A search of crystals that contain cobalt for a specified longitudinal speed of sound

Among 11 crystals that contain cobalt, one is sought whose longitudinal speed of sound equals 4.84 km/s within 0.08 km/s. The candidates are calculated one after the other with MACE-MPA-0 in MACE. For each candidate, the already known mean atomic mass is listed below.

```
candidate,mean atomic mass (u)
CoNi3B2 (C2),43
FeCoNi (I4mm),58
Co3Ag (Cu3Au type),71
Co2CuTe4 (spinel),99
CoNi4 (C2/m),59
TiCo (CsCl type),53
CoCu5 (C2/m),63
ZrCoNiSi2 (I-4m2),53
Mn2CoCuGe2 (P-6m2),63
AlCoNO (Pmc2_1),29
Al2CoRu (Heusler),53
```

The choice is guided by earlier results for crystals that contain cobalt: where the mean atomic mass is higher, the longitudinal speed of sound mostly takes a smaller value.

The search begins with Al2CoRu. Its longitudinal speed of sound is calculated to be 7.23 km/s.

The value is too high. Taking Co2CuTe4 next, whose mean atomic mass is 99 u and thus higher, gives 3.89 km/s.

As the value falls short of the target, the next candidate should have a lower mean atomic mass. This is CoCu5, at 63 u, which gives 4.88 km/s.

The target is reached with CoCu5, whose result is 4.88 km/s. This required three runs.